### Solving for biaxial strain in the (0001) plane at a prescribed volume per atom of Al2SeS (P-6m2)

We seek the biaxial strain in the (0001) plane that brings the volume per atom of Al2SeS (P-6m2) to 22.3 Å³, within 0.1 Å³, using PBE+D3(BJ) calculations in VASP. Restriction: the setting is limited to -1.6, -0.8, 0, +0.8 and +1.6 %.

At +0.8 %, the first run gives 23.1 Å³. It is known that stretching a crystal usually gives it more volume. With the value too high, the search moves to -0.8 %, which gives 22.6 Å³. The last two runs, joined by a straight line, put the target near -1.76 %. Run at -1.6 %, the closest available: 22.3 Å³. The result lies within the tolerance around the target 22.3 Å³. The search stops after three runs.